### Setting the effective electron mass of AlGa2In3P6 (Pm) through the choice of pressure

We look for the pressure that brings the effective electron mass of AlGa2In3P6 (Pm) to 0.38 mₑ, to within 0.01 mₑ, with GLLB-SC calculations run in GPAW 26.7.0. Geometries come from an earlier relaxation with r2SCAN. Runs can be done only at 0, 1.5, 3 and 6 GPa.

We start at 0 GPa and obtain 0.14 mₑ. The first run used an end setting of the range and its result was too low, so only settings on one side remain. The next is 3 GPa, which gives 0.23 mₑ.

The step was in the right direction but fell short. Continuing to 6 GPa gives 0.38 mₑ. The result is close enough to 0.38 mₑ, and the search ends here.